Target mean nearest-neighbour distance within crystals of space group Pm: candidate search

Which of 10 crystals of space group Pm has a mean nearest-neighbour distance of 1.8743 Å, within 0.0300 Å? Candidates are calculated one after another with PET-OMAD-S+D3(BJ) in UPET.

Each candidate is listed below together with its known mean atomic mass.

| candidate | mean atomic mass (u) |
|---|---|
| Ga4In4As7P | 81 |
| CrMoO6 | 30 |
| WSi2GeO8 | 37 |
| WSnO5 | 55 |
| In6SbAs4P | 95 |
| Y3AlGa3InN8 | 46 |
| ScNbP2Br2 | 60 |
| ZrSi7C8 | 24 |
| Ta3SbO10 | 59 |
| CrWO6 | 41 |

Earlier results for crystals of space group Pm show that those with a higher mean atomic mass mostly have a larger mean nearest-neighbour distance. This is used to guide the choice of candidates.

The first candidate is Ga4In4As7P, with a mean nearest-neighbour distance of 2.4644 Å.

The result is too high. CrWO6, whose mean atomic mass is lower at 41 u, follows and gives 1.6768 Å.

The linear estimate based on the last two results is a mean atomic mass of 51 u. WSnO5, with 55 u, is the closest candidate left, and 1.8953 Å is obtained.

With three runs made in total, this crystal is identified as the one sought.